We searched for the pressure that brought the density of SiCO4 (Cmmm) to 4.43 g/cm³, within 0.02 g/cm³, using LDA calculations in VASP. Calculations were possible only at 0, 5, 10, 15 and 20 GPa, so the search was restricted to these settings.

The search began with a run at 0 GPa and a result of 4.10 g/cm³.
The value at that point was too low. Since pressure raises the density, the next run used 5 GPa, which gave 4.24 g/cm³.
Drawing a straight line through the last two results gave about 11.8 GPa for the target. The run at 10 GPa, the nearest possible setting, gave 4.34 g/cm³.
From the last two runs, a linear estimate placed the target near 14.5 GPa. We used the closest available setting, 15 GPa, and obtained 4.42 g/cm³.
The value fell within the tolerance around the target of 4.43 g/cm³, which ended the search.